We searched for the biaxial strain in the (100) plane that brings the density of SiGeAs2O (Cc) to 4.35 g/cm³ within 0.01 g/cm³, using PBEsol in GPAW. We can run at -3.6, -2.4, -1.2 and 0 % and at no other setting.

At -2.4 %, the starting value is 4.54 g/cm³. With the value too high and given that stretching a crystal usually lowers its density, the search continues at -1.2 %: 4.44 g/cm³. From a straight line through the last two runs, the estimate is -0.1 %. The run at 0 %, nearest to it, gives 4.35 g/cm³. This lies close enough to the target of 4.35 g/cm³, and the search is complete after three runs.